# Setting the effective hole mass of AlGaO3 (R3c) by varying the biaxial strain in the (0001) plane

We search for the biaxial strain in the (0001) plane that sets the effective hole mass of AlGaO3 (R3c) to 1.420 mₑ within 0.006 mₑ. Each run uses PBE in VASP. Calculations are available only at -3, -2, -1 and 0 %.

The first run, at −2 %, gives 1.432 mₑ.

The first value is too high. To learn which way to move, we run at −3 %. This gives 1.418 mₑ.

The search is complete after two runs, as this result lies within the tolerance.

Interpolating the runs, we estimate that −2.86 % would give exactly 1.420 mₑ.